# CoMo (P4/mmm): mean nearest-neighbour distance against thickness of a film with (101) faces

We seek the thickness of a film with (101) faces at which CoMo (P4/mmm) has a mean nearest-neighbour distance of 2.570 Å, to within 0.001 Å. The mean nearest-neighbour distance is calculated with SevenNet-0 using SevenNet. Consider only 4.3, 8.5, 12.8 and 17 Å, since runs at any other setting are not possible here.

The first run, at 12.8 Å, gives 2.567 Å. Since the value is too low and one run does not fix the direction, a second point is taken at 17 Å. It gives 2.570 Å. This meets the target of 2.570 Å within the tolerance. The search ends after two runs.